**A search for a set substitution energy across chlorine-doped crystals**

Goal: pick, from 14 chlorine-doped crystals, a crystal with a substitution energy of 2.518 eV within 0.200 eV. The substitution energy comes from PBEsol runs in VASP, one candidate at a time. Earlier calculations give the distance to the site's neighbours of each candidate, as listed below.

```
candidate,crystal structure,defect,mean distance to neighbours (Å)
AlF3,R-3c,"Cl-doped, cell of 32 atoms",2.1883
MgZnCdTe3,P6_3mc,"Cl-doped, cell of 36 atoms",2.9145
In2CdSe4,P-42m,"Cl-doped, cell of 28 atoms",2.6951
TaWN2,Pmm2,"Cl-doped, cell of 32 atoms",2.3490
Mg3CdO4,P4/mmm,"Cl-doped, −1% biaxial strain in the (001) plane, cell of 32 atoms",2.4889
MgZnSeS,P3m1,"Cl-doped, cell of 36 atoms",2.5968
Zn3CdTeS3,P3m1,"Cl-doped, cell of 32 atoms",2.6804
CrCuS2,R3m,"Cl-doped, cell of 28 atoms",2.4014
Cu2S,I4_1/amd,"Cl-doped, +0.75% biaxial strain in the (001) plane, cell of 24 atoms",2.3423
RbTlO,P4/nmm,"Cl-doped, cell of 24 atoms",2.7103
CoS2,Pa-3,"Cl-doped, cell of 24 atoms",2.3939
Sc2Ge2S5,–,"Cl-doped, sheet, cell of 36 atoms",2.5977
InCuO2,R-3m,"Cl-doped, cell of 28 atoms",2.0255
PbSe,rock salt,"Cl-doped, cell of 32 atoms",3.1352
```

Earlier results for chlorine-doped crystals show that a larger distance to the site's neighbours mostly goes with a lower substitution energy. This guides the choice of the next candidate.

We start with Cl-doped CoS2, which gives 0.710 eV.

To raise the value, we pick a crystal with a smaller distance to the site's neighbours, Cl-doped InCuO2 at 2.0255 Å. It gives 2.633 eV.

That value meets the target, which identifies this crystal and ends the search.